Finding the biaxial strain in the (010) plane that gives Zn2Al3InO8 (Cm) a chosen band gap

The task is to find the biaxial strain in the (010) plane at which Zn2Al3InO8 (Cm) has a band gap of 2.18 eV, within 0.01 eV, using PBE in VASP. Calculations are available only at -4.5, -3, -1.5 and 0 %.

The first result, at 0 %, is 2.10 eV. Too low at the end of the range: the first run leaves only one side to search. Running -1.5 % next gives 2.18 eV. This is within the tolerance, so the search ends after two runs.